Screening of crystals of space group P4/mmm for a target maximum zone-centre phonon frequency without LO shift

It is to be found which of 9 crystals of space group P4/mmm reaches a maximum zone-centre phonon frequency without LO shift of 369.1 cm⁻¹ to within 20.0 cm⁻¹. For this, LDA calculations in VASP are run on one candidate at a time.

The following table lists the volume per atom of the candidates, taken from earlier calculations.

```
candidate,volume per atom (Å³)
LiZn,13.14
Al5GaN6,8.30
Mg3ZnS4,16.53
Ru2WMo,14.20
Mg3ZnSe4,19.22
ZrTiCN,10.93
Sr2ZrSnO6,13.43
La2ScGaO6,12.02
Mg3ZnO4,9.13
```

The selection is guided by a trend seen in earlier results for crystals of space group P4/mmm: where the volume per atom is larger, the maximum zone-centre phonon frequency without LO shift is mostly lower.

A first calculation was made for Mg3ZnO4, giving 619.8 cm⁻¹. That is too high, so the next candidate should have a larger volume per atom: LiZn, with a volume per atom of 13.14 Å³. It gives 377.8 cm⁻¹. This is the crystal that was looked for, and no further candidates are examined. In total, two runs were required.